The density of AgSiB (P6_3/mmc) is to be brought to 5.7 g/cm³, within 0.1 g/cm³, by choosing the pressure. Each run is an optB86b-vdW calculation in VASP. Calculations can only be run at the following settings: 0, 2.5, 5, 7.5 and 10 GPa.

At 7.5 GPa the result is 6.1 g/cm³. The value so far is too high. Since pressure raises the density, the next setting to try is 5 GPa, which gives 6.0 g/cm³. Linearly, the target would lie at about -2.5 GPa. The closest setting available is 0 GPa. It gives 5.7 g/cm³. That is close enough to the target, so we stop here.